The goal here is to find the strain along [11-20] under uniaxial stress at which TaS2 (R-3m) has a Fermi velocity of 6.04 ×10⁵ m/s, within 0.01 ×10⁵ m/s. We answer this with HSE03, using VASP 6.6.1. The crystal structures were relaxed beforehand with r2SCAN+D3(BJ), a different method from the one used for these calculations. Keep in mind that the settings are fixed in advance. Only -3, -2, -1 and 0 % can be used.

We start at 0 %. This gives 5.98 ×10⁵ m/s.

The first run used a setting at one end of the range, and its value came out too low. Only settings on one side remain, so the next run uses -1 %. It gives 6.04 ×10⁵ m/s. That is close enough to 6.04 ×10⁵ m/s, and no further runs are needed.